Picking a crystal by its band gap among crystals of four elements

Which of these 11 crystals of four elements has a band gap of 0.69 eV, within 0.10 eV? We calculate the band gap one candidate at a time with PBE+D3(BJ) in Quantum ESPRESSO. Before these calculations, the structures had been relaxed with PBEsol. The mean atomic mass of each candidate is already known and listed here.

```
candidate,mean atomic mass (u)
Al2GaInO6 (R3),33
Cd2HgSe2S (Imm2),103
Al2GaAs2N (P3m1),48
MgZnCd2O4 (Pm),47
Ca2Mg2OF6 (Pmmn),24
LiBTeS (Pmm2),44
AlGa2InP4 (P-4m2),51
Al3Ga3Sb2As4 (P3m1),69
ZnHgTeSe (P3m1),118
CsRbSn2Cl6 (P4/mmm),67
GaInAsP (Pmn2_1),73
```

The choice follows a trend seen for crystals of four elements. Earlier results show that a higher mean atomic mass mostly comes with a smaller band gap.

For AlGa2InP4, the first candidate, the band gap is 1.44 eV.

Since that is too high, we choose CsRbSn2Cl6, with a higher mean atomic mass of 67 u, and obtain 0.63 eV.

This is the crystal we were after, found after two runs.